## Finding the thickness of a film with (100) faces at which SiO2 (rutile) has a given ionisation energy

We want the ionisation energy of SiO2 (rutile) to be 8.74 eV, within 0.01 eV. The question is which thickness of a film with (100) faces gives this. Calculations with PBEsol in GPAW 26.7.0 answer it. Only the following settings can be computed: 6.3, 10.5, 14.7 and 18.9 Å.

The first setting is 18.9 Å. The value there is 8.51 eV. The first run used a setting at one end of the range, and its value is too low. Only settings on one side remain. The next run uses 14.7 Å. It gives 8.54 eV. Right direction, not far enough. Next is 6.3 Å, which gives 8.74 eV. This value is close enough to the target of 8.74 eV. The search stops here.